# Search for a target Debye temperature among crystals that contain tantalum

Using PET-MAD-S 1.6 in UPET, the Debye temperature is calculated for candidates from a set of 12 crystals that contain tantalum, one after another, until one reaches 478 K within 10 K. The mean atomic mass of each candidate is already known and is listed in the table below.

\begin{tabular}{lrr}
\hline
candidate & structure & mean atomic mass (u) \\
\hline
TiTaAl4 & Amm2 & 56.1 \\
TaNbVN3 & P-6 & 61.1 \\
TaNb3WC5 & R3m & 70.4 \\
Ta4Cu3 & P6/mmm & 130.6 \\
Ta4AlTe4Se4 & F-43m & 121.3 \\
TaRe3Te4S4 & R3m & 114.9 \\
Ta3WC4 & C2/c & 96.8 \\
TaWMo2N4 & Pmm2 & 76.6 \\
TaNbBi2 & Imm2 & 173.0 \\
HfTaMo4 & Cmmm & 123.9 \\
TaAs & P-62m & 127.9 \\
TaNb2C3 & Immm & 67.1 \\
\hline
\end{tabular}

The choice is guided by earlier results for crystals that contain tantalum, in which a higher mean atomic mass was mostly accompanied by a lower Debye temperature.

1. For the first candidate, HfTaMo4, the calculated Debye temperature is 361 K.
2. Because the last result is too low, the search moves to a crystal with a lower mean atomic mass, namely Ta3WC4 (96.8 u). The result is 480 K.

That result is within the tolerance, so this is the crystal that was sought.